**Crystals that contain mercury: locating a crystal by its minimum direct gap**

Target: minimum direct gap equal to 0.533 eV within 0.060 eV, among 11 crystals that contain mercury. Method LDA, code GPAW, one candidate per run. Before these calculations, all crystal structures were relaxed with rev-vdW-DF2.

Mean atomic mass is available for all candidates beforehand:

\begin{tabular}{lrr}
\hline
candidate & structure & mean atomic mass (u) \\
\hline
HgAsI2N & Amm2 & 108.7 \\
HgPbSe2 & P3m1 & 141.4 \\
HgPbSeS & P3m1 & 129.7 \\
HgCl2 & R-3m & 90.5 \\
HgPbS2 & R3m & 118.0 \\
HgSbI2N & Amm2 & 118.0 \\
ZnHgSe2 & P-3m1 & 106.0 \\
HgPI2N & Amm2 & 99.9 \\
HgWSO6 & P-42\_1m & 56.9 \\
ZnHgS2 & P-3m1 & 82.5 \\
HgWTeO6 & P-42\_1m & 67.6 \\
\hline
\end{tabular}

Earlier results for crystals that contain mercury show that those with a higher mean atomic mass mostly have a smaller minimum direct gap. That guides the choice here.

The first run, for HgSbI2N, gives 1.375 eV. Too high, so next a crystal with a higher mean atomic mass: HgPbSe2 (141.4 u), which gives 0.498 eV. This crystal meets the target within the tolerance. Total: two runs.